How to set the pressure so that LaVO4 (I4_1/amd) reaches a chosen maximum zone-centre phonon frequency without LO shift

The question is at which pressure the maximum zone-centre phonon frequency without LO shift of LaVO4 (I4_1/amd) reaches 883.24 cm⁻¹, within 1.00 cm⁻¹. I answered it with r2SCAN calculations in the unnamed plane-wave code. For this one, runs can be done at 0, 1.5, 3 and 4.5 GPa and nowhere in between.

I started at 3 GPa, which gives 901.30 cm⁻¹. Too high, but a single run doesn't show the trend. A second run at 4.5 GPa gives 909.66 cm⁻¹.

Fitting a straight line to the last two runs suggests -0.2 GPa. The closest setting on offer is 0 GPa, and the result is 883.86 cm⁻¹. That meets the target within the tolerance, and the search ends here.